Tuning the transverse speed of sound of Sn (diamond) through the share of Sn replaced by Si

Which share of Sn replaced by Si brings the transverse speed of sound of Sn (diamond) to 1.97 km/s, give or take 0.06 km/s? The answer comes from PBEsol calculations in VASP 6.6.1. No values are stored for settings other than 0, 12.5, 62.5, 75 and 100 %.

At 100 %, the starting run gives 5.15 km/s.

With the first run at an extreme setting and a result above the target, there is no room to go further out. The search continues with 62.5 % and obtains 3.19 km/s.

Since the direction was right but the step too small, 12.5 % comes next, with 2.11 km/s.

The last step went the right way but not far enough, so the next run goes further, to 0 %. It gives 1.95 km/s.

This is within the tolerance, so the search ends here.